At which biaxial strain in the (001) plane does HfWO5 (Pm) reach a mean nearest-neighbour distance of 1.901 Å, within 0.001 Å? PET-OMAD-S calculations in UPET answer this. The available settings are -2, -1, 0, +1 and +2 %, and no others.

The first run, at -2 %, gives 1.891 Å. Stretching a crystal usually moves its atoms apart. With the value too low, the search moves to -1 %, which gives 1.896 Å. A straight line through the last two runs reaches the target near 0.0 %. The nearest available setting, 0 %, gives 1.901 Å. This is within the tolerance of the target, so the search ends.